## Selection of a crystal with a target volume per atom from crystals that contain oxygen

This section describes a search among 12 crystals that contain oxygen for a volume per atom of 13.68 Å³, with a tolerance of 0.20 Å³. Calculations are performed with PBE in VASP, one candidate at a time.

Known values of the mean atomic mass for the candidates are collected in the table below.

```
candidate	mean atomic mass (u)
BaCaHg2O4 (P4/mmm)	80
YTiO3 (R-3c)	37
TaVO4 (Cmc2_1)	49
HfV3S4O4 (Cmmm)	44
RuPbO3 (cubic perovskite)	71
Zn2SnO3 (P6_3mc)	50
Na2ZrMoO6 (R3)	33
MgZnSnO4 (Pmma)	39
TiGaO3 (cubic perovskite)	33
GeSnO4 (P6_3mc)	43
BaSrDySbO6 (F-43m)	61
SrCeO3 (P3m1)	55
```

The choice of candidates is guided by earlier results for crystals that contain oxygen, in which a higher mean atomic mass mostly goes with a larger volume per atom.

As the first candidate, BaSrDySbO6 is calculated, and its volume per atom comes out as 15.16 Å³.

A lower mean atomic mass is sought in the next candidate because the last result lies above the target. This leads to Zn2SnO3, with 50 u, which gives 14.56 Å³.

This result is above the target, so a crystal with a lower mean atomic mass is taken next: TaVO4, whose mean atomic mass is 49 u. It gives 12.17 Å³.

The search was ended at this stage. According to the guiding rule and the values computed so far, a mean atomic mass between 49 u and 50 u would be required. None of the untried candidates has a mean atomic mass in that range. The closest value, 14.56 Å³, was obtained for Zn2SnO3.